The aim of this part is to find the pressure at which the band gap of LaScAl2O6 (P4/mmm) reaches 1.94 eV, to within 0.01 eV, using LDA calculations in Quantum ESPRESSO 7.5. The crystal structures used here had already been relaxed with PBE before these calculations were carried out. Only the settings 0, 5, 10 and 20 GPa were available for the runs.

A first run was made at 0 GPa and gave 1.90 eV.

A value below the target was obtained in the first run, which used a setting at one end of the range. The search is therefore continued on the one remaining side, with 5 GPa. The result is 1.94 eV.

This meets the target: at 5 GPa the result is 1.94 eV, after two runs in total.